This search looks among 12 crystals of space group R3m that contain phosphorus for one with a Debye temperature of 263.3 K, within 6.0 K. Candidates are calculated one by one with SevenNet-0 in SevenNet 0.13.0.

The mean atomic mass is known for all candidates. It is listed below.

```
candidate,mean atomic mass (u)
Ga7As2P5,57
Al5AsP2N2,30
In2SbP,96
In4Sb2AsP,101
Ga2AsP,61
InB3Sb2P2,57
Ga5SbAs2P2,68
LuScPCl,72
Al4SbAs2P,51
Ga5Sb2As2P,77
In5SbAs2P2,91
Al2Ga5Sb4P3,70
```

Earlier results for crystals of space group R3m that contain phosphorus show a trend. Those with a higher mean atomic mass mostly have a lower Debye temperature. We use this to guide the choice.

The search begins with Al4SbAs2P. Its Debye temperature is 315.3 K. This is too high, so the next candidate has a higher mean atomic mass: Ga5SbAs2P2, with 68 u. It gives 263.8 K. With 263.8 K, Ga5SbAs2P2 meets the target. In total, two runs were made.